What share of Si replaced by Sn gives Si5GeN8 (Pm) the wanted lattice parameter c

I want the share of Si replaced by Sn at which Si5GeN8 (Pm) has a lattice parameter c of 8.6943 Å, to within 0.0500 Å. The runs are PBEsol calculations in VASP. The settings available to me are 0, 20, 60, 80 and 100 %, and no others.

I start at 60 %, which gives 8.3815 Å. That is too low, and one run does not tell me which way to move, so I try 80 % next. It gives 8.4828 Å. The step went the right way but fell short. At 100 %, further on, I get 8.7256 Å. That is inside the tolerance, and I need no further runs. By interpolation between runs, I put the exact crossing of 8.6943 Å at about 97.4 %.